At what biaxial strain in the (0001) plane does the in-plane stress of ZnHgS2 (P3m1) reach -1.0 GPa, within 0.2 GPa? Calculations with PET-OMAD-S+D3(BJ) in UPET 0.3.1 are used to answer this. The available settings are limited to -1.6, -0.8, +0.8 and +1.6 %.

The search begins at +1.6 %, with a result of 1.6 GPa. The value so far is too high. Since more stretching needs more tensile stress, the next setting is +0.8 %, which gives 0.8 GPa. Drawing a straight line through the last two results gives about -1.00 % for the target. We use -0.8 %, the nearest available setting, and obtain -0.9 GPa. The result lies within the tolerance, so the search stops here.